The search covers 11 crystals that contain iron, looking for a density of 7.2 g/cm³ within 0.2 g/cm³, and each candidate is calculated individually with PBE in VASP. For all candidates the mean atomic mass is known in advance, as shown in the following table.

| candidate | structure | mean atomic mass (u) |
|---|---|---|
| FeCuSe2 | P3m1 | 69.3 |
| Fe2NiRu | P4/mmm | 67.9 |
| FeRuSb2O6 | C2/m | 49.6 |
| Fe2Ni8PdPt | P2/m | 73.6 |
| Fe8Co5Ni3 | P2/m | 57.3 |
| Ti2GaFeCo2 | Cmcm | 56.5 |
| Fe3Co | Cu3Au type | 56.6 |
| Ta2FeRu | P4/mmm | 129.7 |
| Fe4Co3Pd | P4/mmm | 63.3 |
| Fe6Co5Ni | Cmmm | 57.4 |
| Fe4Co3Pt | Cmmm | 74.4 |

The choice of candidates is guided by earlier results for crystals that contain iron, in which a higher mean atomic mass has mostly gone together with a higher density.

For the first candidate, Fe8Co5Ni3, the calculated density is 8.3 g/cm³. That is too high, so the next candidate should have a mean atomic mass that is lower: Ti2GaFeCo2, with 56.5 u. It gives 7.2 g/cm³. Since this meets the target value 7.2 g/cm³, the search is finished.